Pressure required for a target lattice parameter a in AlBAs2 (P-4m2)

A target lattice parameter a of 3.60 Å, with a tolerance of 0.01 Å, is set for AlBAs2 (P-4m2). The required pressure is located by calculations with PBEsol in Quantum ESPRESSO. Runs are possible only at the following settings: 0, 2, 4 and 6 GPa.

The initial calculation is performed at 0 GPa and yields 3.65 Å.
The value obtained so far is too high. Since pressure usually shortens the lattice parameters, 4 GPa was run next, and 3.60 Å was obtained.
This lies within the tolerance of the target, and the search is stopped here.